Which of 9 crystals of space group P6/mmm has an elastic constant C33 of 454.70 GPa, within 8.00 GPa? We calculated the elastic constant C33 with r2SCAN in the unnamed plane-wave code, one candidate at a time. For each candidate, the mean nearest-neighbour distance is already available from earlier calculations and is given in the table below.

```
candidate  mean nearest-neighbour distance (Å)
VB2                                     1.9121
TaB2                                    1.9999
Ti                                      2.6997
HfB2                                    2.0441
LiPt5                                   2.7096
LaAg2                                   2.9593
TiNbB4                                  1.9826
ThLaRu6B4                               2.3501
NbB2                                    2.0081
```

Among crystals of space group P6/mmm, a larger mean nearest-neighbour distance has mostly been found together with a lower elastic constant C33 in earlier results, and the selection of candidates was guided accordingly.

For VB2, the first candidate, the calculation yields 512.34 GPa. To lower the result, we selected a crystal with a larger mean nearest-neighbour distance: HfB2, at 2.0441 Å. Its calculation yields 460.12 GPa. As this value matches the target within the tolerance, the search ends with this crystal, after two runs in total.